At which biaxial strain in the (010) plane does the density of Ta5NbN6 (Cm) come to 12.875 g/cm³, within 0.020 g/cm³? The question is addressed by calculations with PBE, carried out in CP2K. Runs can be carried out at -0.5, 0, +0.5 and +1 %, and at no other settings.

At 0 %, the initial calculation yields 13.067 g/cm³. As the result is too high and stretching a crystal usually lowers its density, the search moves to +0.5 %. That run gives 12.966 g/cm³.

From a straight line through the latest two points, the target is expected at about +0.95 %. The next run therefore uses +1 %, the closest available setting, and yields 12.864 g/cm³. Since the target of 12.875 g/cm³ is met within the tolerance, the search stops here.